At which share of S replaced by Se does the lattice parameter a of BiSCl (Pnma) come to 7.797 Å, within 0.020 Å? This is answered with calculations in UPET 0.3.1, using PET-OMat-S+D3(BJ). Runs can be carried out at 0, 25, 50, 75 and 100 % and at no other settings.

The search starts at 100 %. The result is 7.025 Å.

The first run was made at a setting at one end of the range, and its value was too low, so only settings on one side remain. The next run therefore uses 50 %, which gives 7.108 Å.

The value moved toward the target without reaching it. The search continues in the same direction at 25 %. It yields 7.742 Å.

The last step helped but did not go far enough. The next run, at 0 %, goes further. It gives 7.793 Å.

This value is close enough to 7.797 Å. The search ends after four runs.

The following table collects every run described so far. The rows follow the order of the calculations.

| share replaced (%) | a (Å) |
|---|---|
| 100 | 7.025 |
| 50 | 7.108 |
| 25 | 7.742 |
| 0 | 7.793 |